## Finding the biaxial strain in the (001) plane at which IrO2 (rutile) reaches a given in-plane stress

At which biaxial strain in the (001) plane does the in-plane stress of IrO2 (rutile) come to 7.22 GPa, within 0.90 GPa? This is found out here by a series of calculations with PBE, carried out in CP2K. The choice of settings is limited, since a run can be set up only at -2.4, -1.2, +1.2 and +2.4 %.

To begin with, a calculation is made at −2.4 %. It gives −12.00 GPa. The result obtained so far is too low. This can be corrected by using the fact that more stretching needs more tensile stress. On that basis −1.2 % is chosen, giving −5.70 GPa.

The next setting is found with a straight line through the last two runs, which meets the target at about +1.3 %. At +1.2 %, the nearest setting available, a value of 5.10 GPa is obtained. Since the last step was in the right direction but too short, the next run is made at +2.4 %, further along. It gives 9.66 GPa. No available setting gives a result within the tolerance. The target, 7.22 GPa, falls between the results of +1.2 % and +2.4 %, which are adjacent settings. Of these, +1.2 % comes closest, with 5.10 GPa. If a straight line is drawn between the two results, it meets the target at roughly +1.8 %.

The runs are collected in the following table in the order in which they were carried out.

| strain (%) | in-plane stress (GPa) |
|---|---|
| −2.4 | −12.00 |
| −1.2 | −5.70 |
| 1.2 | 5.10 |
| 2.4 | 9.66 |